At which pressure does the volume per atom of Cd4CuAs3 (P-6m2) reach 20.993 Å³, within 0.040 Å³? This is answered with PBEsol calculations in VASP 6.6.1. The available settings are limited to 0, 0.5, 1, 1.5 and 2 GPa.

The search begins at 2 GPa, with a result of 20.606 Å³. The result so far is too low, and pressure lowers the volume per atom. This points to 1.5 GPa, which gives 20.788 Å³. The last two runs, joined by a straight line, put the target near 0.94 GPa. The run at 1 GPa, the closest setting available, gives 20.982 Å³. The target was 20.993 Å³. This result is within tolerance, and the search stops here.

The following table lists each of the runs above in the order in which they were carried out.

```
pressure (GPa)  volume per atom (Å³)
2                             20.606
1.5                           20.788
1                             20.982
```